### Crystals that contain hafnium with a specified longitudinal speed of sound

Target: longitudinal speed of sound = 6.257 km/s ± 0.100 km/s. Candidates: 13 crystals that contain hafnium. Method: SevenNet-l3i5+D3(BJ) in SevenNet, one candidate per run. Earlier calculations give the following values of mean nearest-neighbour distance for the candidates.

| candidate | structure | mean nearest-neighbour distance (Å) |
|---|---|---|
| HfZnO3 | C2/m | 1.97 |
| RbHf2AlS6 | P4/mmm | 2.50 |
| Ba2Hf7S16 | R-3 | 2.57 |
| HfZn2SnO6 | Cm | 1.97 |
| ZrHfO4 | P2_1/c | 2.09 |
| HfRhBi | half-Heusler | 2.76 |
| ZrHfSiGeO8 | I-4 | 1.79 |
| SrCaHf2O6 | Imm2 | 2.14 |
| HfSiSn2O8 | Cmm2 | 1.92 |
| Ca2HfSnO6 | P2_1/c | 2.13 |
| ZrHfTiSnO8 | P2 | 2.01 |
| HfGeO4 | Cmmm | 1.94 |
| MgHfTiO5 | C2/m | 1.95 |

Earlier results for crystals that contain hafnium show that those with a larger mean nearest-neighbour distance mostly have a lower longitudinal speed of sound. This guides the choice of the next candidate.

The first run, on HfRhBi, yields 3.897 km/s. The value is below the target, which calls for a smaller mean nearest-neighbour distance. Ca2HfSnO6, at 2.13 Å, gives 6.643 km/s. A straight line through the last two results puts the target at a mean nearest-neighbour distance of about 2.22 Å. Of the crystals left, SrCaHf2O6 comes nearest, with 2.14 Å, and gives 6.175 km/s. With this result the crystal matches the target of 6.257 km/s within the tolerance, and the search stops.